### Matching a wanted shear modulus among crystals of space group P3m1

Among 11 crystals of space group P3m1, we seek one whose shear modulus is 43.08 GPa, within 7.00 GPa. Calculations with PBE in VASP check the candidates one at a time. Earlier calculations supply one number per candidate: its mean nearest-neighbour distance. The table gives these numbers.

\begin{tabular}{lr}
\hline
candidate & mean nearest-neighbour distance (Å) \\
\hline
MgCd3Te2Se2 & 2.734 \\
TaNbN & 2.173 \\
B2PN & 1.700 \\
LaYO3 & 2.333 \\
MgCdSeS & 2.553 \\
LuYO3 & 2.246 \\
Si7GeC8 & 1.901 \\
Cd3SeS2 & 2.586 \\
In3NiAg & 2.743 \\
MgZn2Te2Se & 2.629 \\
AlGaB2N4 & 1.655 \\
\hline
\end{tabular}

A rule of thumb guides the next pick. In earlier results for crystals of space group P3m1, those with a larger mean nearest-neighbour distance mostly have a lower shear modulus. The first candidate is MgCdSeS. Its shear modulus comes out at 16.59 GPa. To bring the value up, we need a smaller mean nearest-neighbour distance. LaYO3 has 2.333 Å and gives 30.76 GPa. A straight line through the last two results puts the target at a mean nearest-neighbour distance of about 2.142 Å. Of the crystals left, TaNbN comes closest, at 2.173 Å. It gives 120.35 GPa. Fitting a straight line to the last two results gives a mean nearest-neighbour distance of about 2.311 Å. So LuYO3 is next, at 2.246 Å. Its result is 40.56 GPa. The result is within the tolerance of the target value. This crystal is the answer.